We search among 11 crystals that contain oxygen for one with a band gap of 1.0 eV within 0.1 eV, computing one candidate after the other with PBE in GPAW. We start from the formation energy of the candidates, which earlier calculations provide and the following table shows.

```
candidate          formation energy (eV/atom)
MgZn4O5 (Cm)                           -1.653
TiSi2SnO8 (Pm)                         -2.329
ZrHfPb2O6 (P4mm)                       -2.485
MnFeS2O8 (C2/m)                        -1.274
HfSiSn2O8 (P-1)                        -2.139
La2YAlO6 (P4/mmm)                      -3.060
GePbS2O2 (Cmmm)                        -0.465
Ta2O5 (I4/mmm)                         -2.694
AlCuO2 (R3m)                           -1.588
Ti3Sn3S2O2 (C2)                        -1.014
Mg2SnO4 (spinel)                       -2.234
```

Earlier results for crystals that contain oxygen show that those with a higher formation energy mostly have a smaller band gap. We use this to guide the choice.

The first candidate is Mg2SnO4, and its band gap comes out as 2.0 eV.

That is too high, so we take a crystal with a higher formation energy: MnFeS2O8, with -1.274 eV/atom. It gives 0.4 eV.

Fitting a straight line to the last two results places the target at a formation energy of about -1.634 eV/atom. MgZn4O5, at -1.653 eV/atom, is the closest of those left, and its result is 1.1 eV.

With this the target 1.0 eV is reached, and this crystal is our answer. The search uses three runs.